**Finding the biaxial strain in the (001) plane at which ScNbO4 (P2/c) reaches a target mean nearest-neighbour distance**

Here is how I found the biaxial strain in the (001) plane at which ScNbO4 (P2/c) has a mean nearest-neighbour distance of 1.939 Å, to within 0.001 Å. All runs were done with PBEsol in CP2K. Runs are possible only at -2, -1, 0, +1 and +2 %, so that is the set of settings to choose from.

To begin with I tried 0 %, which gave 1.946 Å. Since the value was too high and stretching a crystal usually moves its atoms apart, the sensible next step was -1 %. It gave 1.943 Å. A linear estimate from the last two runs gives roughly -2.3 %, and since -2 % is the nearest available setting, I ran that and obtained 1.940 Å. Since this lies within the tolerance, the search was complete after three runs.